For NiPtSi2 (Pmc2_1), the thickness of a film with (010) faces is to be found at which the mean nearest-neighbour distance equals 2.3119 Å to within 0.0009 Å. The question is answered by calculations with r2SCAN, using the unnamed plane-wave code. No settings other than 5.7, 11.5, 17.2 and 22.9 Å were considered in the calculations.

First, a run at 5.7 Å is performed, giving 2.2979 Å. The extreme setting used first gave too low a value. Consequently, only the settings on one side were left to be tried, and the run with 17.2 Å followed, yielding 2.3149 Å.

The results at 5.7 Å and 17.2 Å bracket the target. A run at 11.5 Å, in between, gives 2.3122 Å. The target 2.3119 Å is thereby reached within the tolerance, and no further runs were made.